The uniaxial stress of W2Si3Ge (Amm2) as a function of strain along [100] under uniaxial stress: locating a target value

At what strain along [100] under uniaxial stress does the uniaxial stress of W2Si3Ge (Amm2) reach −5.17 GPa, to within 1.00 GPa? We answer this with r2SCAN calculations in GPAW. Since calculations could be done at -2.4, -1.2, +1.2 and +2.4 % only, the question must be answered among these values.

The first run, at +2.4 %, gives 9.96 GPa.

Because more stretching needs more tensile stress and the current value is too high, the search moves to −1.2 %. The result there is −5.64 GPa.

With −5.64 GPa at −1.2 %, the target of −5.17 GPa is met, after two runs.